This example shows how to search 12 crystals that contain germanium for a density of 5.50 g/cm³, to within 0.30 g/cm³, by calculating the density of one candidate at a time with PBEsol in the unnamed code. The following table gives the mean atomic mass of each candidate. These values are already known.

```
candidate,structure,mean atomic mass (u)
Co3PdSi3Ge,R3,55.0
Ni2Pd2SiGe,P4mm,71.8
Fe2Si3Ge,I4mm,44.8
VWSi3Ge,P4mm,65.3
Ag6WGeS8,Pm,72.5
Ti4InGeC2,P-6m2,50.4
MgGePN,P3m1,35.5
TiIrRuGe,P4mm,103.4
Ta2SiGe,Pmmm,115.7
Sr2AlGaGe2,Pmm2,69.5
TiNbSi3Ge,C222,49.6
GeBi2Te2S2,I-4m2,115.7
```

Earlier results for crystals that contain germanium show that those with a higher mean atomic mass mostly have a higher density. We use this to guide our choice. We start with TiIrRuGe, whose density comes out as 12.11 g/cm³. Too high. Following the rule of thumb, we move to a lower mean atomic mass and try MgGePN (35.5 u), which gives 3.52 g/cm³. The last two results define a straight line that reaches the target at a mean atomic mass of about 51.2 u. Ti4InGeC2, with 50.4 u, is the closest of the remaining crystals, and it gives 6.04 g/cm³. A linear estimate from the last two results suggests a mean atomic mass of about 47.2 u. Among those left, TiNbSi3Ge is nearest at 49.6 u. Its result is 5.69 g/cm³. This is within the tolerance, so this crystal is the one we were looking for.